Selecting a crystal by band gap from crystals of space group P3m1

A band gap of 4.829 eV, within 0.100 eV, is the target for a search among 10 crystals of space group P3m1. The calculations use revPBE in Quantum ESPRESSO 7.5, one candidate after another. Before these calculations, the structures had been relaxed with PBEsol.

Known values of the mean atomic mass for all candidates:

| candidate | mean atomic mass (u) |
|---|---|
| Ta2V2CrN5 | 58.58 |
| Cu2AsCl | 59.37 |
| Mg2Zn2SeS3 | 44.32 |
| GaInN2 | 53.14 |
| GaIn5N6 | 60.66 |
| CaMgTe2 | 79.90 |
| Al2GaAs2P | 50.75 |
| TiWN | 81.90 |
| In3Sb2As | 110.48 |
| ZrSi3O8 | 25.29 |

The search is guided by a trend seen in earlier results for crystals of space group P3m1: where the mean atomic mass is higher, the band gap is mostly smaller. For the first candidate, CaMgTe2, the band gap comes out as 2.482 eV. Since the value lies below the target, Al2GaAs2P is chosen next for its lower mean atomic mass of 50.75 u. It yields 1.381 eV. For Al2GaAs2P, the result moved the wrong way. The mean atomic mass is therefore not the only guide. Since the value lies below the target, ZrSi3O8 is chosen next for its lower mean atomic mass of 25.29 u. It yields 4.771 eV. This is the crystal that was looked for, and the search stops here.